Among 10 crystals that contain manganese, the search is for a crystal with a maximum instantaneous d-shell moment of 3.738 μB, allowing 0.060 μB. Each candidate's maximum instantaneous d-shell moment is computed in turn with PBEsol+DMFT in w2dynamics. The geometries were not optimised in these calculations but taken from an earlier relaxation with r2SCAN. The calculations assume a paramagnet at 600 K. For each candidate, the maximum lasting d-shell moment is already known from previous calculations:

```
candidate	max. lasting moment of a d shell (μB)
MnCo5Ni2 (I4/mmm)	3.20
MnAg3 (Cu3Au type)	3.89
MnInCo2 (Heusler)	3.59
TiMn2Ga5 (I4/mmm)	2.72
Mn4Co8Pb3Sb (Pm-3m)	3.69
MnAl2 (P4/mmm)	1.29
MnAlCdAgO4 (I-4)	4.81
MnN (zinc blende)	1.28
TiMnTlPt (F-43m)	3.40
MnAl (CsCl type)	2.46
```

In crystals that contain manganese, as earlier calculations show, a larger maximum lasting d-shell moment mostly coincides with a larger maximum instantaneous d-shell moment. The search takes this tendency as its guide.

Beginning with MnN, the maximum instantaneous d-shell moment is found to be 2.322 μB. Since the value is too low, the next candidate should have a larger maximum lasting d-shell moment. MnCo5Ni2, with 3.20 μB, gives 3.442 μB. The target should lie near a maximum lasting d-shell moment of 3.71 μB, by a straight line through the last two results. Mn4Co8Pb3Sb has 3.69 μB, the nearest value left. The calculation gives 3.808 μB. A linear estimate from the last two results gives a maximum lasting d-shell moment of about 3.60 μB. MnInCo2 is nearest among those left. Its maximum lasting d-shell moment is 3.59 μB, and it gives 3.741 μB. This crystal is therefore the one sought, and the search ends here.